Calculations with PET-MAD-S 1.6 in UPET are used to find at which strain along [010] under uniaxial stress the transverse strain of TiTa2VC4 (C2/m) equals -0.25 %, within 0.05 %. Calculations are available only at -2, -1, +1 and +2 %.

Starting at -1 %, the result is 0.26 %. So far the value is too high. It is known that a crystal that is stretched in one direction usually shrinks across it, and this points to +1 % as the next setting. The calculation there gives -0.23 %. This meets the target of -0.25 % within the tolerance, which ends the search.